Which of these 12 crystals that contain oxygen reaches a volume per atom of 16.486 Å³, to within 0.400 Å³? Candidates were calculated one by one, MACE-MPA-0 in MACE 0.3.16.

The mean atomic mass of each candidate is already known:

```
candidate,structure,mean atomic mass (u)
TaFePb2O6,Pmm2,75
HfTeH2O6,R-3,40
Zr2HfSiO8,Cmmm,43
Na3IO,Pm-3m,42
ZnHgO2,Cmmm,74
Li4Hf2WMoO12,C2,43
Pb4Sb2O,I4/mmm,155
LaY2GaO6,P3m1,48
Sr2NbRuO6,P4/mbm,47
LaO,rock salt,77
La2SnPbO6,R-3,70
ZrHf2NbO8,C222,56
```

The choice is guided by earlier results for crystals that contain oxygen, where a higher mean atomic mass mostly came with a larger volume per atom.

1. First candidate: Li4Hf2WMoO12, with a volume per atom of 12.807 Å³.
2. Since the value is too low, a higher mean atomic mass is needed. ZnHgO2, with 74 u, gives 16.000 Å³.
3. Linear estimate from the last two points: mean atomic mass about 79 u. Nearest candidate left: LaO at 77 u. Result: 16.581 Å³.

This crystal meets the target within the tolerance. Total: three runs.